## Finding the pressure that gives Ge2SeS (R-3m) its target lattice parameter c

This memo tracks a search: for Ge2SeS (R-3m), what pressure brings the lattice parameter c to 19.1313 Å within 0.0100 Å? Each run uses PBE in GPAW. The choice is restricted to the settings we can actually run, which are 0, 0.5, 1 and 2 GPa.

Starting point: 0 GPa, which gives 19.1844 Å.
So far the result is too high. We know that pressure usually shortens the lattice parameters, so that points to 0.5 GPa as the next setting. It gives 19.1259 Å.
That is inside the tolerance, so the search stops here after two runs.
For the record, an interpolation between runs puts exactly 19.1313 Å at about 0.454 GPa.